This section finds the thickness of a film with (10-10) faces at which LiI (wurtzite) has an electron affinity of 2.207 eV, within 0.010 eV. The runs use PBE in Quantum ESPRESSO 7.5. The calculations cover only the settings 4, 7.9, 11.9 and 15.8 Å.

The first run, at 11.9 Å, gives 2.180 eV. This lies below the target. To find the direction, a second run is made at 4 Å. The result is 1.866 eV. This step went in the wrong direction. A run on the other side, at 15.8 Å, gives 2.211 eV. With this, the target is reached. Three runs were needed in total.

The table below lists all runs in the order in which they were made.

```
thickness (Å)  electron affinity (eV)
11.9                            2.180
4                               1.866
15.8                            2.211
```